We want the net spin moment per atom of FeCo (Cmmm) to come to 2.294 μB, within 0.001 μB, and ask which thickness of a film with (100) faces achieves this. The answer comes from PBEsol calculations in VASP 6.6.1. The choice is restricted to 4.2, 5.6, 6.9 and 8.3 Å, since these are the only settings at which a run can be made.

The search opens with a run at 6.9 Å, which gives 2.256 μB.

The value is too low, but from one run we cannot tell the direction. So we try 4.2 Å, which gives 2.294 μB.

This meets the tolerance, and no further runs are needed.